The band gap of crystals that contain gallium: a targeted search

The question addressed here is which of 12 crystals that contain gallium reaches a band gap of 1.808 eV, allowing a deviation of 0.090 eV. Candidates were calculated singly with LDA in FLEUR MaX-R8.1. Before these calculations, all structures were relaxed with PBEsol. The known mean atomic masses of the candidates are as follows.

```
candidate,structure,mean atomic mass (u)
AlGa2As2N,I-4m2,55.0
Mn3Ga,I4/mmm,58.6
GaTlTe2,P4/mmm,132.3
AlGa3SbP3,R3m,56.4
Ga2TeS2,I4_1md,66.2
GaIr,CsCl type,131.0
Sc6GaTe2,P-62m,66.1
GaIn2N3,P-3m1,56.9
GaInP2,R3m,61.6
GaBN2,P3m1,27.1
YAl2GaN4,Cm,33.6
YGa2InN4,R3m,49.9
```

The selection is guided by earlier results for crystals that contain gallium: in these, a higher mean atomic mass mostly goes with a smaller band gap.

Starting with GaTlTe2, the result is 0.000 eV.

The value lies below the target. Ga2TeS2, whose mean atomic mass is lower at 66.2 u, is therefore calculated next and gives 1.866 eV.

This is the crystal that was looked for, and the search concludes after two runs.